# Exercise: the pressure that gives CaZn2Sb2 (P-3m1) a chosen density

The density of CaZn2Sb2 (P-3m1) is to reach 5.594 g/cm³, within 0.010 g/cm³, by a suitable choice of pressure. Calculations with PBEsol in VASP 6.6.1 find it. We may compute the crystal at 0, 0.5, 1, 1.5 and 2 GPa and at no other setting.

The first run, at 2 GPa, gives 5.756 g/cm³. Because pressure raises the density, a result that is too high calls for 1.5 GPa next. It gives 5.705 g/cm³. By a straight line through the last two runs, the target lies at about 0.41 GPa. Running 0.5 GPa, the closest available, yields 5.600 g/cm³. This lies within the tolerance, so the search ends after three runs.